Mo2TeSe3 (Pmm2): reaching a target minimum direct gap by varying the biaxial strain in the (010) plane

This search concerns Mo2TeSe3 (Pmm2). We want its minimum direct gap to come to 0.820 eV, within 0.005 eV, by choosing the biaxial strain in the (010) plane. Each setting is calculated with PBE+D3(BJ) in VASP 6.6.1. The calculations can be done only at -2.25, -1.5, -0.75 and 0 %.

The first setting tried is 0 %. It yields 0.845 eV. The first run used the setting at one end of the range, and its result was too high. Only settings on one side of it are left. The next run uses -1.5 %. It gives 0.786 eV.

Draw a straight line through the last two results. It meets the target near -0.64 %. The closest setting we can use is -0.75 %, which gives 0.820 eV. This value is close enough to the target. No further runs are needed.

The next table collects the runs described so far. They are listed in the order they were made.

| strain (%) | minimum direct gap (eV) |
|---|---|
| 0 | 0.845 |
| -1.5 | 0.786 |
| -0.75 | 0.820 |